The aim is to locate the pressure for which the lattice parameter a of ReMo (P3m1) comes to 2.766 Å within 0.002 Å, using PBE in GPAW 26.7.0. Only 0, 4, 8 and 16 GPa are available as settings for the runs.

At 8 GPa, the first result is 2.755 Å. The value so far is too low, and since pressure usually shortens the lattice parameters, the next setting to try is 0 GPa, which gives 2.775 Å. Drawing a straight line through the two most recent points puts the target near 3.6 GPa, so the next run is at 4 GPa, the closest setting available, and it yields 2.765 Å. That meets the target within the tolerance, so we can stop here.